Using LDA in SIESTA, the formation energy was calculated for one candidate at a time, to find which of 11 crystals that contain selenium reaches -0.46 eV/atom, within 0.02 eV/atom. The table below gives the mean atomic mass of each candidate, which is known beforehand.

```
candidate     structure  mean atomic mass (u)
HgSnPb2Te3Se         Pm                149.43
TiSnSe4            P3m1                 80.41
Al2Ga4Se3S3          Cm                 55.50
Mg2CdSe2S        Cmc2_1                 58.50
GaInTeSe             Cm                 97.78
Zn5TeSe2S2          R3m                 67.66
WMoSe6             Amm2                 94.20
Sb2TeSe2            R3m                105.81
HfAg4Se2S2      P-42_1m                 92.45
Cd4Hg2SeS5         P3m1                 90.84
CdPbSeS            P3m1                107.66
```

Among crystals that contain selenium, a higher mean atomic mass has mostly gone with a higher formation energy in earlier results, and the search uses this.

The first candidate is Zn5TeSe2S2, whose formation energy comes out at -0.59 eV/atom. Too low, so we looked for a higher mean atomic mass. The choice is Cd4Hg2SeS5, whose mean atomic mass is 90.84 u, and the result is -0.56 eV/atom. Below the target, so the search turns to a higher mean atomic mass. For GaInTeSe, with a mean atomic mass of 97.78 u, the result is -0.39 eV/atom. The last two results, joined by a straight line, suggest a mean atomic mass of about 94.92 u. The nearest candidate still available is WMoSe6 at 94.20 u. It gives 0.02 eV/atom. The result for WMoSe6 moved away from the target, against the rule of thumb, so the mean atomic mass is not all that matters. The search continues. Since the value is too high, the next candidate should have a lower mean atomic mass. That is HfAg4Se2S2, at 92.45 u, and it yields -0.46 eV/atom. So this is the crystal we were after, and no further candidates need checking.